Selecting from crystals that contain phosphorus by density

The task was to identify, among 11 crystals that contain phosphorus, a crystal with a density of 6.72 g/cm³ ± 0.10 g/cm³. I calculated candidates one by one using PBE in VASP.

I list the candidates with their mean atomic mass, which was available before the search.

| candidate | structure | mean atomic mass (u) |
|---|---|---|
| YAl3P2N2 | Cm | 32.5 |
| Al6AsP5 | R3 | 32.6 |
| GaInAsP | Pmm2 | 72.6 |
| Ti2Pb2P3Cl3 | P-6m2 | 70.9 |
| CaBPF10 | P-62m | 20.9 |
| Ba2AgAuP2 | P-6m2 | 106.9 |
| Al2AsP | Pm | 40.0 |
| BaNi2P2 | I4/mmm | 63.3 |
| AlIn4As4P | Cm | 81.7 |
| Al7As5P2 | R3m | 44.7 |
| Ga6SbPSe4 | C2/m | 73.9 |

Earlier results for crystals that contain phosphorus show that those with a higher mean atomic mass mostly have a higher density. I use this to guide the choice. I started with CaBPF10 and obtained 2.77 g/cm³. Since the value falls short of the target, I took AlIn4As4P, whose mean atomic mass is higher at 81.7 u. The result was 4.89 g/cm³. To bring the value up, I picked Ba2AgAuP2, with a higher mean atomic mass (106.9 u), and got 6.69 g/cm³. This crystal is the one I was looking for.